We have 12 crystals of space group R-3m. We want one with a formation energy of -0.62 eV/atom, give or take 0.09 eV/atom. Each candidate is calculated separately with PBEsol in GPAW.

For each candidate, the mean atomic mass is already known. Here it is:

```json
[
  {"candidate": "CdPbTe2", "mean atomic mass (u)": 143.70},
  {"candidate": "Ba3Mn2Se8", "mean atomic mass (u)": 88.74},
  {"candidate": "ScZn2Al3O8", "mean atomic mass (u)": 27.48},
  {"candidate": "Mg2Pt3O8", "mean atomic mass (u)": 58.60},
  {"candidate": "Zr2SiC", "mean atomic mass (u)": 55.64},
  {"candidate": "LiBiSe2", "mean atomic mass (u)": 93.47},
  {"candidate": "Mg3ZnGe2O8", "mean atomic mass (u)": 29.40},
  {"candidate": "HfSnSe4", "mean atomic mass (u)": 102.18},
  {"candidate": "CoPdO2", "mean atomic mass (u)": 49.34},
  {"candidate": "WMo3", "mean atomic mass (u)": 117.92},
  {"candidate": "ScTlSe2", "mean atomic mass (u)": 101.82},
  {"candidate": "CrFeIr4Ge2", "mean atomic mass (u)": 127.75}
]
```

Here is a rule of thumb for crystals of space group R-3m. When the mean atomic mass is higher, the formation energy is mostly higher, too. Earlier results support this, and we use it to choose.

1. First up is Ba3Mn2Se8, which gives -1.01 eV/atom.
2. We fell short. So we pick HfSnSe4, which has a higher mean atomic mass of 102.18 u. The result is -0.62 eV/atom.

This is close enough to -0.62 eV/atom. So this crystal is the one we wanted.